### Finding the right biaxial strain in the (0001) plane for a target density of Zr2Hf3N5 (R-3m)

The question here: at what biaxial strain in the (0001) plane does the density of Zr2Hf3N5 (R-3m) reach 11.11 g/cm³, within 0.01 g/cm³? We answer it with MACE-MPA-0 calculations in MACE 0.3.16. In this set of calculations, runs are possible at -1.5, -1, -0.5 and 0 % and nowhere in between.

The first run, at 0 %, gives 11.00 g/cm³.

We are too low at the moment. Recall that stretching a crystal usually lowers its density. Following that, we try -0.5 % next, which gives 11.06 g/cm³.

A linear estimate from the last two points puts the target near -0.92 %, so we run at -1 %, the closest setting, and get 11.11 g/cm³.

That meets the target, so we stop after three runs.

All runs so far, listed in the order they were done:

| strain (%) | density (g/cm³) |
|---|---|
| 0 | 11.00 |
| -0.5 | 11.06 |
| -1 | 11.11 |